The goal is a strain normal to the plane of 0.9 %, within 0.2 %, for MgZnSn2O6 (R3), and the setting we vary is the biaxial strain in the (0001) plane. All runs use PBEsol in VASP. The calculations can only be carried out at -2, -1, +1 and +2 %, so the answer has to come from among these settings.

The first run, at -2 %, gives 1.7 %. Our current value is too high. Physics points the way here: a crystal that is stretched in a plane usually gets thinner across it. Following that, we moved to -1 % and obtained 0.8 %. The result is within the tolerance, which completes the search after two runs. Between the runs, the value of 0.9 % would be hit exactly at around -1.11 %.